### Biaxial strain in its plane needed to reach a target band gap in GeBiSbTe4 (single layer)

The task is to find the biaxial strain in its plane at which GeBiSbTe4 (single layer) has a band gap of 0.173 eV, to within 0.020 eV. The calculations use HLE17 in VASP 6.6.1. All structures were first relaxed with HSE06. Only then were the listed properties calculated, with a different method. The runs were limited to 0, +1.2, +2.4 and +3.6 %, and any answer has to be chosen from among these settings.

Run one is made at 0 %. It gives 0.503 eV. The search began at one boundary of the settings, where the value proved too high. Moving to the only side left, it tries +2.4 % and finds 0.266 eV. The last two results, joined by a straight line, reach the target at about +3.3 %. Taking the nearest available setting, +3.6 %, gives 0.163 eV. Since this lies within the tolerance, the search is finished.